The question for TaNb2P3 (Fdd2) is at which biaxial strain in the (001) plane its density reaches 8.066 g/cm³, within 0.009 g/cm³. We answer it with PET-OMAD-S calculations in UPET 0.3.1. Keep in mind that the calculations can only be done at -0.75, 0, +0.75 and +1.5 %.

At 0 %, the first result is 8.193 g/cm³. So far the result is too high. We know that stretching a crystal usually lowers its density, so that points to +1.5 % as the next setting. It gives 8.068 g/cm³. That result is within the tolerance, which wraps up the search after two runs.